Runs with r2SCAN in the unnamed code are used to find a crystal with a phonon-limited resistivity at 300 K of 14.4 μΩ cm, within 0.5 μΩ cm. There are 10 crystals of space group I4/mmm to choose from, and they are calculated one at a time.

The table shows the Drude plasma energy for each candidate. These values were obtained in earlier calculations.

<table>
<tr><th>candidate</th><th>Drude plasma energy (eV)</th></tr>
<tr><td>TiW2</td><td>6.11</td></tr>
<tr><td>Cu2Pd</td><td>6.72</td></tr>
<tr><td>CuAg3</td><td>9.04</td></tr>
<tr><td>MoSi2</td><td>2.30</td></tr>
<tr><td>Ag3Au</td><td>8.41</td></tr>
<tr><td>W2Mo</td><td>7.70</td></tr>
<tr><td>CaNi2Ge2</td><td>5.34</td></tr>
<tr><td>ScAu2</td><td>4.59</td></tr>
<tr><td>VMo2</td><td>7.14</td></tr>
<tr><td>NiCu2</td><td>6.44</td></tr>
</table>

Among crystals of space group I4/mmm, a higher Drude plasma energy mostly goes with a lower phonon-limited resistivity at 300 K. The search uses this to pick candidates. Candidate 1 is CuAg3, with a phonon-limited resistivity at 300 K of 2.3 μΩ cm. Too low a value calls for a lower Drude plasma energy. The next candidate is CaNi2Ge2, at 5.34 eV. The result is 18.4 μΩ cm. A linear estimate from the last two results gives a Drude plasma energy of about 6.26 eV. The closest remaining candidate is TiW2, with 6.11 eV. Its result is 14.9 μΩ cm. TiW2 gives 14.9 μΩ cm, close enough to 14.4 μΩ cm. No further candidate is needed.